**Dependence of the density of Pd6Si2Ge (P-6) on pressure**

Target: a density of 9.585 g/cm³ ± 0.040 g/cm³ for Pd6Si2Ge (P-6). Parameter varied: pressure. Method: SevenNet-0, SevenNet 0.13.0. No setting other than 0, 3, 6 and 9 GPa can be used in the runs.

The first run is made at 6 GPa and gives 9.836 g/cm³.

The current result is too high. It is known that pressure raises the density, so the search moves to 3 GPa, where the value is 9.669 g/cm³.

Right direction, insufficient step. Next run at 0 GPa: 9.490 g/cm³.

The search ends without a match. Settings 0 GPa and 3 GPa are adjacent, and their results bracket the target of 9.585 g/cm³, yet both fall outside the tolerance. The closest is 3 GPa, giving 9.669 g/cm³. Linear interpolation between them places the target at about 1.6 GPa.